Zn3Sb2P4 (P-43m): adjusting share of Zn replaced by Cd to obtain a required volume per atom

This brief records a search for the share of Zn replaced by Cd that brings the volume per atom of Zn3Sb2P4 (P-43m) to 24.2 Å³, to within 0.2 Å³, using SevenNet-0 as implemented in SevenNet 0.13.0. Results can be obtained at 0, 33.3, 66.7 and 100 %. Intermediate or additional settings are not available.

The first run, at 100 %, gives 27.0 Å³. An extreme setting was used for the first run, and the resulting value exceeded the target. The remaining settings all lie on one side of it. Of these, 33.3 % came next and gave 24.3 Å³. This lies within the tolerance, and the search ends here.